## The strain along [010] under uniaxial stress at which Y2SiGeO7 (Cm) reaches a target volume per atom

The question here is which strain along [010] under uniaxial stress sets the volume per atom of Y2SiGeO7 (Cm) to 13.37 Å³, within 0.01 Å³, and we answer it with PBEsol calculations in VASP 6.6.1. Only the settings -3, -2, -1 and 0 % are open to calculation.

The first run, at 0 %, gives 13.47 Å³.

The current result is too high. It is known that stretching a crystal usually gives it more volume. The search accordingly steps to -2 %, where the value becomes 13.37 Å³. The value falls within the tolerance, and the search concludes here.